At what strain along [001] under uniaxial stress does the minimum direct gap of Al3Ga4InN8 (Cm) come to 1.58 eV, within a tolerance of 0.01 eV? This is settled by calculations at the PBE level in VASP. Calculations are, however, available only at 0, +1, +2 and +3 %, so the answer must be drawn from these settings alone.

At 0 %, the calculation yields 1.74 eV. At the extreme setting tried first, the value came out too high. This leaves only the settings on one side of it, and of these +2 % is the next to be tried, yielding 1.62 eV. Drawing a straight line through the two most recent results, one expects the target at roughly +2.7 %. At +3 %, the nearest available setting, the value is 1.56 eV. The search ends without success. Settings +2 % and +3 % are adjacent and bracket the target of 1.58 eV, yet both results fall outside the tolerance. Of these, +3 % comes closest, giving 1.56 eV, and a straight line between the two results would meet the target at roughly +2.7 %.